The aim was to identify which of 12 sheets that contain iodine had an effective hole mass of 0.395 mₑ within 0.050 mₑ. Candidates were calculated one after the other with PBE+D3(BJ) in VASP 6.6.1. Values of the minimum direct gap from earlier calculations were available for all candidates and are given below.

```
candidate          form  minimum direct gap (eV)
Ga2Te2ICl      2 layers                     1.66
LiAuI4     single layer                     0.95
BiI3       single layer                     2.68
BiTeI      single layer                     1.99
ZrPI           2 layers                     0.81
LiIO4      single layer                     2.86
CuI        single layer                     2.08
BiSbI6     single layer                     2.46
MgPb3I8        2 layers                     2.58
HfIN           2 layers                     2.13
LaIO           2 layers                     3.28
PbIBr      single layer                     3.06
```

Candidates were chosen according to earlier findings for sheets that contain iodine, in which a larger minimum direct gap mostly accompanied a larger effective hole mass.

The calculation for HfIN, the first candidate, yielded 0.450 mₑ. As the result was too high, BiTeI followed, with a smaller minimum direct gap of 1.99 eV. It gave 0.788 mₑ. The result for BiTeI moved away from the target, contrary to the rule of thumb, so the minimum direct gap did not determine the outcome alone. The search continued. To lower the result, we selected Ga2Te2ICl, whose minimum direct gap of 1.66 eV was smaller, and obtained 0.380 mₑ. The result met the target of 0.395 mₑ within the tolerance, and this crystal was taken as the one sought.